The task is to find the biaxial strain in the (001) plane that brings the volume per atom of Bi2SeO2 (I4/mmm) to 18.32 Å³, within 0.04 Å³, using PBEsol in VASP. Here the choice is fixed in advance: a run is possible at -1.6, -0.8, 0, +0.8 and +1.6 % and at no other setting.

At 0 %, the first calculation comes out at 18.23 Å³.

We are too low at this point. The physics helps here: stretching a crystal usually gives it more volume. So we move to +1.6 %, and that gives 18.60 Å³.

Since 0 % and +1.6 % fall on opposite sides of the target, +0.8 %, which sits between them, is next. It gives 18.42 Å³.

Neither 0 % nor +0.8 % gets within the tolerance, even though 18.32 Å³ lies between their results and they are neighbouring settings. So no setting fits. 0 % is the nearer one at 18.23 Å³, and a straight-line estimate gives about +0.38 %.

All the runs just described are collected below, in the order they were carried out.

```
strain (%)  volume per atom (Å³)
0                          18.23
1.6                        18.60
0.8                        18.42
```